## Search over isotropic strain for a given shortest interatomic distance of C (diamond)

The question is which isotropic strain brings the shortest interatomic distance of C (diamond) to 1.535 Å, with a tolerance of 0.002 Å. It is answered with r2SCAN calculations in the unnamed code. Only the following settings can be computed: -3, -1.5, -0.5 and 0 %.

A first run at 0 % yields 1.542 Å.

The next run uses -1.5 % and gives 1.519 Å. It was chosen because the value so far is too high and stretching the lattice lengthens the bonds.

A straight line through the last two runs reaches the target at about -0.46 %. The nearest available setting is -0.5 %, which gives 1.534 Å.

The result lies close enough to the target of 1.535 Å, so no further run is needed.

The table below lists all runs described above in the order they were performed.

```
strain (%)	shortest distance (Å)
0	1.542
-1.5	1.519
-0.5	1.534
```